This memo reports a search for the share of Te replaced by Se at which CdTe (zinc blende) has a lattice parameter a of 6.486 Å, to within 0.020 Å. All runs use vdW-DF-cx in SIESTA. Runs are available only at 0, 25, 50, 75 and 100 %.

Starting at 50 % yields 6.289 Å. That is too low, and one run does not show which way to go. A second run at 0 % gives 6.494 Å. Since this is within tolerance, the search ends after two runs.